**Finding a crystal with a set formation energy among crystals that contain iodine**

The search covers 12 crystals that contain iodine, looking for a formation energy of -0.1870 eV/atom within 0.0400 eV/atom. I calculated the formation energy for one candidate at a time, with PBE in VASP 6.6.1.

From earlier calculations, the volume per atom of each candidate is already known:

| candidate | volume per atom (Å³) |
|---|---|
| Na2PdI6 (I4/mmm) | 37.638 |
| Cs2SnPbI6 (P4/m) | 49.939 |
| Cd2SbI (R-3m) | 30.995 |
| TlI (rock salt) | 45.233 |
| NaYBiI (P4/mmm) | 32.500 |
| CuAg2TeS3I (Cm) | 25.366 |
| Ag3SI (R32) | 24.783 |
| Ag2IF (R-3m) | 20.610 |
| La3C2I (P-3m1) | 25.449 |
| Rb2SnI6 (Fm-3m) | 46.563 |
| KI (rock salt) | 46.412 |
| CsTlI2 (P4/mmm) | 44.784 |

A helpful pattern from earlier work on crystals that contain iodine is that those with a larger volume per atom mostly have a lower formation energy. We can use that to decide which candidate to try. For the first run I took TlI, and the result is -0.7761 eV/atom. Too low, so the next choice is a crystal whose volume per atom is smaller. That is Cd2SbI, at 30.995 Å³, and it comes out at -0.1927 eV/atom. This is close enough to the target of -0.1870 eV/atom, so the search ends here, after two runs.